TaNO (C2/m): setting the mean nearest-neighbour distance by biaxial strain in the (001) plane

At what biaxial strain in the (001) plane does the mean nearest-neighbour distance of TaNO (C2/m) reach 1.954 Å, within 0.001 Å? Calculations with PET-OMAD-S in UPET 0.3.1 answer this. Only a limited set of settings is available. It consists of -1.6, -0.8, 0, +0.8 and +1.6 %.

The search begins at -1.6 %, with a result of 1.935 Å. Here the result is too low. It is known that stretching a crystal usually moves its atoms apart. Following this, we try -0.8 %. It yields 1.941 Å. A straight line through the last two runs reaches the target near +0.93 %. The closest available setting is +0.8 %. It gives 1.954 Å. Close enough. The target of 1.954 Å is reached, and the search ends after three runs.